## Al2AsP (R-3m): solving for the biaxial strain in the (0001) plane at a wanted density of states near the Fermi level

Question: at what biaxial strain in the (0001) plane does the density of states near the Fermi level of Al2AsP (R-3m) reach 0.307 states/eV per atom, within 0.004 states/eV per atom? I answered this with PBE calculations in FLEUR. Only -1, 0, +1 and +2 % can be run, and nothing in between.

Starting at +2 % gives 0.385 states/eV per atom. Too high at the extreme setting means the remaining settings are all on one side. The next run uses 0 % and returns 0.327 states/eV per atom.

Fitting a line through the last two results puts the target near −0.7 %. I ran the nearest setting, −1 %: 0.305 states/eV per atom. That is within the tolerance of the target, so the search stops here after three runs.